Problem: which of 12 crystals of space group R3 that contain phosphorus has a minimum direct gap of 0.7 eV, within 0.1 eV? The minimum direct gap is calculated with PBEsol in VASP 6.6.1, one candidate at a time.

For each candidate, earlier calculations provide the volume per atom:

| candidate | volume per atom (Å³) |
|---|---|
| Ag6AsPS6 | 20.309 |
| Li2NbPO6 | 9.481 |
| AlGa5P6 | 20.157 |
| GaIn6P7 | 24.552 |
| Ag6SbPSe6 | 23.109 |
| Pt4SbP7 | 16.267 |
| Ga5InP6 | 20.890 |
| B6PN5 | 6.800 |
| Ga7As3P4 | 21.130 |
| SnBiPS6 | 21.550 |
| Ag6BiPS6 | 20.953 |
| Ag6SbPS6 | 20.823 |

Earlier results for crystals of space group R3 that contain phosphorus show that those with a larger volume per atom mostly have a smaller minimum direct gap. This guides the choice of the next candidate. First comes Ag6SbPS6. Its minimum direct gap is 1.5 eV. Too high. Next is Ag6SbPSe6, chosen for its larger volume per atom of 23.109 Å³, and it gives 1.1 eV. Above the target: a larger volume per atom is needed, and GaIn6P7, at 24.552 Å³, gives 0.7 eV. Since this result meets the target within the tolerance, this crystal is the answer.